## Minimum direct gap of CdS (zinc blende) as a function of thickness of a film with (110) faces

The thickness of a film with (110) faces is sought at which the minimum direct gap of CdS (zinc blende) comes to 1.712 eV, to within 0.040 eV. Runs use PBE with GPAW with local orbitals. The answer is limited to the computed settings, which are 4.2, 8.4, 12.5 and 16.7 Å.

Starting at 12.5 Å, the run gives 1.516 eV. The value is below the target. With one point the direction is unknown, so the next run is at 4.2 Å, giving 2.273 eV. Runs at 4.2 Å and 12.5 Å bracket the target. A run at 8.4 Å gives 1.708 eV. The result meets the target of 1.712 eV within the tolerance. The search is complete.

The table below gives every run in the order it was made.

```
thickness (Å)	minimum direct gap (eV)
12.5	1.516
4.2	2.273
8.4	1.708
```